## Tuning the volume per atom of Gd2MoSiO8 (I-4) by biaxial strain in the (001) plane

The question is at which biaxial strain in the (001) plane the volume per atom of Gd2MoSiO8 (I-4) reaches 12.513 Å³, within 0.020 Å³. Calculations with CHGNet 0.3.0 in the chgnet package answer it. Only the settings -1.5, -0.75, 0, +0.75 and +1.5 % are available for runs.

The first run, at -1.5 %, gives 12.247 Å³. The value so far is too low. It is known that stretching a crystal usually gives it more volume. The next setting is chosen on the side this points to. That setting is 0 %. It gives 12.409 Å³. The last two runs define a straight line. It meets the target at about +0.96 %. At +0.75 %, the nearest setting, the value is 12.508 Å³. The tolerance is met. The search is complete after three runs.